At which pressure does the lattice parameter c of LuYZrTa (Pmm2) reach 5.7123 Å, within 0.0090 Å? Calculations with PBEsol in VASP answer this. Sampling is restricted to 0, 2, 4 and 8 GPa, with nothing in between.

A first calculation at 8 GPa returns 5.5882 Å.

The value so far is too low. Since pressure usually shortens the lattice parameters, the next run moves to 2 GPa, which gives 5.7139 Å.

This falls within the tolerance, so the search for 5.7123 Å ends with two runs.